**Search over shear strain between [100] and [010] for a wanted minimum direct gap in NiPS3 (C2/m)**

Search over shear strain between [100] and [010] for NiPS3 (C2/m), target minimum direct gap 0.50 eV within 0.01 eV, using LDA in CP2K. Before these runs, each structure was relaxed with PBE+D3(BJ). Runs are possible only at 0, +2.25, +4.5 and +6.75 %.

At 0 % the result is 0.55 eV. Too high at the first run, which used the outermost setting. The next run therefore uses +2.25 % and gives 0.54 eV. Not yet there, so further on to +4.5 %: 0.50 eV. The target of 0.50 eV is met within tolerance, so the search stops here.